### Finding the biaxial strain in the (010) plane that gives AlGa3O6 (Cm) the mean nearest-neighbour distance I want

Which biaxial strain in the (010) plane brings the mean nearest-neighbour distance of AlGa3O6 (Cm) to 1.876 Å, within 0.001 Å, can be answered with PET-OMAD-S calculations in UPET, and that is what was done here. The choice is restricted to -1, 0, +1 and +2 %, since those are the only settings at which runs can be made.

At +1 %, the first result is 1.867 Å. Because stretching a crystal usually moves its atoms apart, a result that is too low points toward +2 %. Running that setting gives 1.875 Å. The result is within the tolerance, which ends the search after two runs.